What biaxial strain in the (001) plane gives YNiSb (half-Heusler) the volume per atom we want?

We want the biaxial strain in the (001) plane at which YNiSb (half-Heusler) has a volume per atom of 22.036 Å³, to within 0.060 Å³, and we find it with PBE calculations in CP2K. The possible settings are 0, +1.2, +2.4 and +3.6 %. Runs at other values are not an option.

We start at 0 % and get 21.623 Å³.

With the current value too low, we can use a simple physical fact. Stretching a crystal usually gives it more volume. Following this, the search moves to +2.4 % and obtains 22.433 Å³.

The linear estimate from the last two runs is about +1.2 %. The nearest setting to that is +1.2 %, and the run there gives 22.024 Å³.

With this result inside the tolerance, the search is complete after three runs.

Here is the full list of runs, set out in the order in which they were made.

| strain (%) | volume per atom (Å³) |
|---|---|
| 0 | 21.623 |
| 2.4 | 22.433 |
| 1.2 | 22.024 |